# Finding a crystal among crystals with the antifluorite structure that has the wanted minimum optical phonon frequency

This entry follows a search through 16 crystals with the antifluorite structure for a minimum optical phonon frequency of 256 cm⁻¹, within 10 cm⁻¹. Each candidate is calculated in turn with r2SCAN, using VASP.

Here is the mean nearest-neighbour distance for each candidate, taken from earlier calculations.

| candidate | mean nearest-neighbour distance (Å) |
|---|---|
| Mg2Cu | 2.6977 |
| Be2C | 1.8741 |
| In2Au | 2.8460 |
| Ca2C | 2.7157 |
| Mg2C | 2.3446 |
| Al2Rh | 2.5230 |
| Ni2Si | 2.2790 |
| Al2Pt | 2.5552 |
| Cd2Pt | 2.7692 |
| Mg2Bi | 3.0617 |
| Pt2P | 2.4773 |
| Al2Au | 2.6002 |
| Pd2Si | 2.4644 |
| In2Cu | 2.7269 |
| K2O | 2.7591 |
| Mg2Pd | 2.7116 |

For crystals with the antifluorite structure, earlier results point to a rule: a larger mean nearest-neighbour distance usually means a lower minimum optical phonon frequency. That guides the choice of candidates. First up is Al2Pt. Its minimum optical phonon frequency comes out at 239 cm⁻¹. Too low. We move to a smaller mean nearest-neighbour distance and try Al2Rh (2.5230 Å), which gives 253 cm⁻¹. That fits, so the search stops with this crystal.